Which of the crystals that contain sodium has the required mean nearest-neighbour distance

The aim is to find, among 12 crystals that contain sodium, one with a mean nearest-neighbour distance of 2.1003 Å to within 0.0500 Å. Each candidate was calculated in turn with PBE in VASP.

The mean atomic mass is already known for each candidate:

```
candidate    structure  mean atomic mass (u)
NaTi4BiO8          R3m                  39.4
NaEuZn2         P4/mmm                  76.4
NaNbSb2O6         P4mm                  45.5
NaScSn2O6         C2/m                  40.1
NaLiS2           P-6m2                  23.5
Na2Pb2I3Cl3      P-4m2                  94.7
Na2CO3            C2/m                  17.7
NaLiSn4O6        P-3m1                  50.1
Na2MnO3           C2/m                  24.8
NaLiMg2V2O8       Amm2                  22.0
NaCrS2            C2/m                  34.8
Na2MgSi2O6         R-3                  20.2
```

The choice is guided by earlier results for crystals that contain sodium: in these, a higher mean atomic mass usually comes with a larger mean nearest-neighbour distance.

The search starts with Na2CO3, giving 1.6924 Å. Since the value falls short, we chose NaTi4BiO8, with a higher mean atomic mass of 39.4 u, and obtained 2.0122 Å. A straight line through the last two results puts the target at a mean atomic mass of about 45.4 u. Of those left, NaNbSb2O6 comes nearest (45.5 u), and it gives 2.0775 Å. This is the crystal sought, so the search ends here.